Among 11 crystals of four elements, one with a minimum direct gap of 1.729 eV, within 0.100 eV, is to be found. Candidates are calculated one at a time with PBEsol0 in VASP. Structures were relaxed beforehand with r2SCAN, not with the method used here.

The mean atomic mass of each candidate is already known and is listed below.

| candidate | mean atomic mass (u) |
|---|---|
| MgAg2GeSe4 (I-42m) | 79 |
| Ga2BSbAs2 (P3m1) | 70 |
| BaZr2PbO6 (Amm2) | 62 |
| Cd4Pb2Se3S3 (P3m1) | 100 |
| Cd4Hg2Se3S3 (P3m1) | 99 |
| ZrTi2Pb3O9 (Pmm2) | 64 |
| SrTi2PbO6 (P4/mmm) | 49 |
| TaNb2VO10 (Pm) | 41 |
| Cs2SrV4O12 (P4/mmm) | 39 |
| MgAu2GeSe4 (I-42m) | 101 |
| GaInAg2O4 (P-3m1) | 58 |

Among crystals of four elements, a higher mean atomic mass has mostly gone with a smaller minimum direct gap in earlier results. The choice is guided by this.

The search starts with MgAu2GeSe4, for which a minimum direct gap of 0.637 eV is obtained. Since the last value falls short of the target, a candidate with a lower mean atomic mass is chosen. MgAg2GeSe4 (79 u) gives 1.688 eV. The crystal sought has been found.